Search log for AlP (zinc blende): which pressure gives a Debye temperature of 517.7 K, with a tolerance of 0.5 K? Each point is a PET-OMAD-S calculation in UPET 0.3.1. Runs can be done at 0, 1.5, 3 and 6 GPa only.

Starting point 1.5 GPa yields 515.9 K. The value lies below the target. Since one run cannot tell which direction helps, a second is made at 0 GPa, with 517.9 K. This meets the tolerance. Search finished. Exactly 517.7 K would correspond to about 0.15 GPa, interpolated between runs.